The aim is to find the biaxial strain in the (001) plane at which Cu2ZnSnSe4 (I-42m) has a mean nearest-neighbour distance of 2.461 Å, within 0.001 Å. The runs were made with PBEsol in SIESTA 5.4.2. Only the settings 0, +1.5, +3 and +4.5 % are available for runs.

A first run is made at 0 %. It gives 2.444 Å. Here the value is too low, and stretching a crystal usually moves its atoms apart. This points to +3 % as the next setting, which yields 2.461 Å. Since this falls within the tolerance, the search is complete after two runs.